### Finding the right biaxial strain in the (0001) plane for a chosen volume per atom in AlN (wurtzite)

We look for the biaxial strain in the (0001) plane that gives AlN (wurtzite) a volume per atom of 10.32 Å³, within 0.03 Å³. Each run is an r2SCAN+D4 calculation in VASP. Runs were possible at a fixed set of settings only. These were -1.2, 0, +1.2 and +2.4 %.

At -1.2 %, the calculation gives 10.12 Å³. The search tries +1.2 % next and gets 10.48 Å³. The reason for this choice is simple. The value was too low, and stretching a crystal usually gives it more volume. A linear estimate from the last two results points to about +0.1 %. We run the closest setting, 0 %, and get 10.30 Å³. The value is within the tolerance. No further runs are needed.